## Target shear modulus: a search among crystals of space group Pm

Which of 11 crystals of space group Pm has a shear modulus of 14 GPa, within 2 GPa? The shear modulus is calculated for one candidate at a time, with MACE-MPA-0 in MACE. The following table gives the mean nearest-neighbour distance of each candidate. All values come from earlier calculations.

| candidate | mean nearest-neighbour distance (Å) |
|---|---|
| Al3Ga2InSb6 | 2.694 |
| Mg3Zn4CdTe8 | 2.733 |
| TaNb3P4 | 2.438 |
| Hf4PtSi3 | 2.581 |
| LuYAl2O6 | 1.939 |
| Zn3CuO4 | 1.985 |
| TiCo2PtSi4 | 2.345 |
| NbVCN | 2.159 |
| In4Au4Sn3Sb | 2.903 |
| Zr2Si3GeN8 | 1.811 |
| CoPd3Si4 | 2.368 |

Known trend for crystals of space group Pm: as mean nearest-neighbour distance rises, shear modulus mostly falls. The choice of candidates follows this. Hf4PtSi3 is calculated first. It gives 78 GPa. Too high. So the next pick has a larger mean nearest-neighbour distance. Mg3Zn4CdTe8, with 2.733 Å, gives 16 GPa. This crystal fits. The search is complete after two runs.